For BN (wurtzite), the strain along [0001] under uniaxial stress is sought at which the volume per atom equals 6.08 Å³ to within 0.01 Å³. The calculations employ r2SCAN and were run in GPAW 26.7.0. Only the settings 0, +1.2, +2.4 and +3.6 % are open to calculation in the present work.

The initial run was made at 0 % and produced 5.89 Å³. The value obtained so far is too low. Since stretching a crystal usually gives it more volume, the next run was made at +2.4 %, which gives 6.01 Å³. On a straight-line estimate through the last two results, the target lies at about +3.8 %. The next run was therefore made at +3.6 %, the nearest possible setting, and gave 6.08 Å³. This lies within the tolerance of the target, and the search is concluded after three runs.